Here 8 films with (001) faces are screened for an electron affinity of 1.644 eV, with a tolerance of 0.070 eV, by calculating one candidate after the other with PBE+D3(BJ) in VASP. The table below lists the band gap for each candidate, taken from earlier calculations.

<table>
<tr><th>candidate</th><th>crystal structure</th><th>film</th><th>band gap (eV)</th></tr>
<tr><td>KNa2I3(001)</td><td>–</td><td>10 Å, Na at the surface</td><td>3.5</td></tr>
<tr><td>MgO(001)</td><td>rock salt</td><td>6.3 Å</td><td>3.5</td></tr>
<tr><td>GeO2(001)</td><td>rutile</td><td>8.7 Å</td><td>0.5</td></tr>
<tr><td>Cs2KI3(001)</td><td>–</td><td>10 Å, Cs at the surface</td><td>3.5</td></tr>
<tr><td>SrPb2S3(001)</td><td>–</td><td>9 Å, Pb at the surface</td><td>1.1</td></tr>
<tr><td>KI(001)</td><td>–</td><td>10 Å, K at the surface</td><td>4.0</td></tr>
<tr><td>SrS(001)</td><td>–</td><td>9 Å, Sr at the surface</td><td>2.5</td></tr>
<tr><td>Rb2KI3(001)</td><td>–</td><td>10 Å, Rb at the surface</td><td>4.0</td></tr>
</table>

Among films with (001) faces, earlier results indicate that a larger band gap usually goes with a smaller electron affinity. That trend is used to guide the search.

For the first candidate, SrPb2S3(001), the calculated electron affinity is 3.258 eV. Being too high, this calls for a candidate with a band gap that is larger. SrS(001), at 2.5 eV, gives 1.987 eV. That is too high, so the next candidate should have a band gap that is larger: KNa2I3(001), with 3.5 eV. It gives 2.655 eV. The result for KNa2I3(001) moved away from the target, against the rule of thumb, so the band gap is evidently not all that matters. The search continues regardless. Being too high, this calls for a candidate with a band gap that is larger. KI(001), at 4.0 eV, gives 1.643 eV. This is the crystal we were looking for, so the search stops here.